At what biaxial strain in the (0001) plane does the effective electron mass of Sc4GeTe7 (P-3m1) reach 0.70 mₑ, within 0.01 mₑ? Calculations with vdW-DF-cx in SIESTA 5.4.2 answer the question. Runs were possible at a fixed set of values, namely -1.6, -0.8, 0, +0.8 and +1.6 %.

The search begins at 0 %, which gives 0.64 mₑ. This falls short of the target. With only one run, the right direction is unknown. A second run at +0.8 % gives 0.67 mₑ. The last two runs define a straight line. It hits the target at roughly +1.60 %. At +1.6 %, the nearest setting, the value is 0.70 mₑ. This result is close enough to the target of 0.70 mₑ. The search is over after three runs.